# Finding a target effective hole mass in crystals that contain tellurium

Goal: among 8 crystals that contain tellurium, find one whose effective hole mass is 0.78 mₑ within 0.05 mₑ. Calculations use LDA in VASP, one crystal at a time. Before the calculations, the structures were relaxed with rev-vdW-DF2. Here is the minimum direct gap of each candidate, taken from earlier calculations.

| candidate | structure | minimum direct gap (eV) |
|---|---|---|
| ScGe2SbTe5 | P3m1 | 0.43 |
| W3MoTeSe7 | P3m1 | 1.01 |
| Ge2Bi3SbTe8 | Pm | 0.38 |
| WMoTe4 | Cm | 0.98 |
| Ge4Te2SeS | P2_1/m | 0.50 |
| GeSnBi4Te8 | C2/m | 0.34 |
| Sc2Ge2Te5 | P-3m1 | 0.78 |
| GeBiSbTe4 | P2_1/m | 0.32 |

For crystals that contain tellurium, those with a larger minimum direct gap mostly have a larger effective hole mass. We use this to choose the next candidate.

The first candidate is Ge2Bi3SbTe8. Its effective hole mass comes out as 0.08 mₑ. Below target. Sc2Ge2Te5 has a larger minimum direct gap, 0.78 eV, and gives 0.80 mₑ. This crystal fits, and the search is done after two runs.